Among 11 sulfur-doped crystals, we look for a change in volume per atom of 5.202 %, within 0.100 %. The change in volume per atom of each candidate is calculated in turn, with PBE in the unnamed plane-wave code. From earlier calculations we already know the distance to the site's neighbours of every candidate. These values are collected in the following table.

```
candidate	crystal structure	defect	mean distance to neighbours (Å)
TaNbN2	Imm2	S-doped, cell of 32 atoms	2.3443
Ga2In2AsP3	Cmm2	S-doped, cell of 32 atoms	2.5751
Ga4Bi3Sb	I4mm	S-doped, cell of 32 atoms	2.5514
Hf2TiNb3N6	P3m1	S-doped, cell of 48 atoms	2.3838
NaSnP	Cmc2_1	S-doped, +1% biaxial strain in the (10-10) plane, cell of 24 atoms	2.8370
Ti3NbAl2C2	P3m1	S-doped, cell of 32 atoms	2.2970
Si2GeN4	Imma	S-doped, cell of 28 atoms	2.2347
Sc5PN4	R-3m	S-doped, cell of 40 atoms	2.4407
Sc5In2N7	C2/m	S-doped, cell of 28 atoms	2.4596
TaN	WC type	S-doped, cell of 36 atoms	2.3495
Si3Ge3N8	P-6	S-doped, cell of 42 atoms	2.2664
```

Among sulfur-doped crystals, a larger distance to the site's neighbours has mostly gone with a smaller change in volume per atom in earlier results. This tells us where to look first. Our first calculation is for S-doped Hf2TiNb3N6, with a result of 2.053 %. That is too low, so we turn to a crystal with a smaller distance to the site's neighbours: S-doped Si3Ge3N8, with 2.2664 Å. It gives 3.282 %. We fell short, so next comes S-doped Si2GeN4, whose distance to the site's neighbours of 2.2347 Å is smaller. Its result is 5.251 %. This result agrees with 5.202 % within the tolerance, and the search ends with this crystal after three runs.